The question is which pressure gives Rh (fcc) a Drude plasma energy of 10.39 eV, within 0.02 eV. It is answered by calculations with PBE, carried out in FLEUR. The geometries were taken from an earlier relaxation with PBEsol. Calculations are available only at the following settings: 0, 5, 10 and 15 GPa.

The search begins at 10 GPa, which gives 10.54 eV.

This is too high, and one run does not show which way to move, so a second run is made at 15 GPa. It gives 10.68 eV.

Drawing a straight line through the last two results gives about 4.6 GPa for the target. The run is made at 5 GPa, the nearest available setting, and yields 10.39 eV.

This value is acceptable, being within the tolerance, and the search concludes with three runs in all.